Using VASP 6.6.1 with PBE, we search for the biaxial strain in the (010) plane that gives Sc2AlInN4 (P2/m) a mean nearest-neighbour distance of 2.1867 Å, accepting any result within 0.0050 Å of this value. Runs are available at -3, -2, -1 and 0 % and at no other setting.

The first run, at 0 %, gives 2.1960 Å. As the current result is too high and stretching a crystal usually moves its atoms apart, the search continues on the side this indicates, with -2 %. That run gives 2.1506 Å. The target lies between the results at -2 % and 0 %, so the next run is made at -1 %, between these two settings. It gives 2.1729 Å. The target of 2.1867 Å is bracketed by the results for -1 % and 0 %, two neighbouring settings, but both remain outside the tolerance. Of the two, 0 % comes closest with 2.1960 Å. Linear interpolation suggests that the target would be met at about -0.4 %.